At which biaxial strain in the (001) plane does the strain normal to the plane of NbW3 (Cmmm) reach -2.6 % within 0.3 %? Determined by calculations with PBEsol in GPAW. Runs are possible only at -3, -1.5, +1.5 and +3 %.

Run 1 at -3 %: 2.7 %. As a crystal that is stretched in a plane usually gets thinner across it, a value that is too high points to +1.5 %. That run gives -1.3 %. The last two runs, joined by a straight line, put the target near +3.0 %. At +3 %, the closest setting available: -2.6 %. The search is complete after three runs, as this result lies within tolerance.